**Which of the crystals that contain hafnium has the wanted net spin moment per atom**

The task is to find which of 15 crystals that contain hafnium has a net spin moment per atom of 0.122 μB, to within 0.030 μB. We work through the candidates one by one. The calculations use r2SCAN in the unnamed plane-wave code. Below is the volume per atom of each candidate. These numbers are from earlier calculations.

| candidate | volume per atom (Å³) |
|---|---|
| Hf3VCo4 (Im-3m) | 15.0 |
| HfTiNbO6 (Imm2) | 10.1 |
| HfVSiC (R3m) | 13.6 |
| HfVCo2 (P4/mmm) | 14.0 |
| HfTi2NbO8 (Cmmm) | 11.4 |
| ZrHfMo2O8 (C222) | 13.5 |
| HfV3O8 (Immm) | 10.4 |
| ZrHfCrN3 (P3m1) | 10.8 |
| Ba2HfRuO6 (P4/mmm) | 13.8 |
| Hf2TiVO8 (Cm) | 13.0 |
| HfV3Co4 (Im-3m) | 13.0 |
| HfFePd6 (P4/mmm) | 15.1 |
| HfAl3Co4 (Im-3m) | 12.5 |
| BaHfV2O7 (Imma) | 12.2 |
| KHf2FeO6 (Amm2) | 13.8 |

Among crystals that contain hafnium, a larger volume per atom mostly goes with a larger net spin moment per atom. This is known from earlier results. It guided my choice. We start with HfV3Co4. The result is 0.914 μB. The result is above the target. The next candidate should have a smaller volume per atom. We choose HfTiNbO6, at 10.1 Å³. It gives 0.111 μB. It meets the target within the tolerance. The search needed two runs to find this crystal.